Which of 10 sheets that contain fluorine has an effective electron mass of 0.85 mₑ, within 0.02 mₑ? The effective electron mass is calculated with r2SCAN in VASP 6.6.1, one candidate at a time. Each candidate's band gap is already known from past calculations. The table gathers them in one place.

```
candidate  band gap (eV)
PH6CF               4.89
CsF                 5.12
PbBrF               3.49
TlF                 4.08
SiPH6F              5.40
PbClF               3.95
CdF2                4.57
Mg2Br3F             3.06
InF                 2.13
RbF                 5.54
```

Past calculations on sheets that contain fluorine point to a trend. A larger band gap mostly comes with a larger effective electron mass. This guides the choice of candidates.

The first calculation is for TlF. It yields 0.37 mₑ.

The result falls short. We turn to a crystal with a larger band gap: RbF, at 5.54 eV. Its result is 0.85 mₑ.

This crystal is the one the search was looking for.